Finding the strain along [001] under uniaxial stress at which Al4GaP4N (Imm2) has a given mean nearest-neighbour distance

Find the strain along [001] under uniaxial stress for which the mean nearest-neighbour distance of Al4GaP4N (Imm2) equals 2.1846 Å, within 0.0004 Å. The calculations use PBEsol and run in Quantum ESPRESSO. Only the following settings can be computed: -2, -1, 0, +1 and +2 %.

The first run is at 0 %. It gives 2.1865 Å. We have a value that is too high. It is known that stretching a crystal usually moves its atoms apart. This points to -2 % as the next setting. That run gives 2.1824 Å. By a linear estimate, the target is reached at about -0.9 %. We take -1 %, the nearest setting. The run gives 2.1845 Å. This is within the tolerance, so the search ends.